Choice of biaxial strain in the (110) plane for a required density in HfSi2SnO8 (I-4m2)

We need the biaxial strain in the (110) plane that brings the density of HfSi2SnO8 (I-4m2) to 6.157 g/cm³, within 0.010 g/cm³. Runs are made with PBEsol in VASP. The calculations cover -2, -1, 0, +1 and +2 %. No other settings are available.

Run 1 at +2 % gives 6.115 g/cm³. The last result was too low. The next step follows because stretching a crystal usually lowers its density. It is 0 %, which gives 6.213 g/cm³. By a straight line through the last two results, the target lies at about +1.1 %. Closest setting: +1 %. It gives 6.163 g/cm³. This falls within the tolerance, and the search is done.